Here the goal is a substitution energy of 1.844 eV, to within 0.070 eV, among 14 point defects in crystals that contain aluminium. I did the calculations one by one with LDA in GPAW.

Earlier calculations give the change in volume per atom of each candidate, listed in the table below.

| candidate | crystal structure | defect | change in volume (%) |
|---|---|---|---|
| Al10WMo | P312 | Pb-doped, cell of 36 atoms | 2.0 |
| Ti4AlGeC2 | P-6m2 | In-doped, cell of 32 atoms | 1.6 |
| Al4GaP5 | I-4 | Se-doped, cell of 30 atoms | 0.3 |
| Al3InC3 | P-6m2 | Pb-doped, cell of 28 atoms | 0.4 |
| AlIn2AsP2 | P3m1 | Si-doped, cell of 24 atoms | -0.5 |
| AlIn5As6 | P3m1 | Cd-doped, cell of 36 atoms | -0.4 |
| Al2AsP | P-4m2 | Se-doped, cell of 32 atoms | -0.3 |
| AlB3As2P2 | R3m | Ge-doped, cell of 32 atoms | -0.7 |
| Al5AsP4 | R3m | S-doped, cell of 40 atoms | -1.0 |
| Ga3AlN4 | P-43m | Mg-doped, cell of 32 atoms | 1.3 |
| TiTaAl6 | Cmmm | Sn-doped, +1.5% biaxial strain in the (001) plane, cell of 32 atoms | 0.6 |
| AlCuSe2 | I-42d | Be-doped, cell of 32 atoms | -1.8 |
| GaAlAs2 | P3m1 | Pb-doped, cell of 48 atoms | 1.8 |
| AlGaIn4As6 | P3m1 | Sn-doped, cell of 36 atoms | 0.8 |

In earlier results for point defects in crystals that contain aluminium, the ones with a larger change in volume per atom mostly had a higher substitution energy, which is what I used here.

I began with Pb-doped Al3InC3. Its substitution energy comes out at 0.569 eV.

The value is too low, so Pb-doped Al10WMo is tried next for its larger change in volume per atom of 2.0 %. It gives 2.036 eV.

Linearly, the last two results point to a change in volume per atom of about 1.8 %. The nearest remaining crystal is Pb-doped GaAlAs2 with 1.8 %. It comes out at 2.000 eV.

With the value too high, the next candidate is In-doped Ti4AlGeC2, with a smaller change in volume per atom (1.6 %). It yields 0.808 eV.

I'm wrapping this up after four runs without finding a suitable crystal. The results and the search rule both put the change in volume per atom I need between 1.6 % and 1.8 %, with 1.844 eV as the goal. Of the remaining candidates, none lies in that interval. The best I have is Pb-doped GaAlAs2, which came out at 2.000 eV.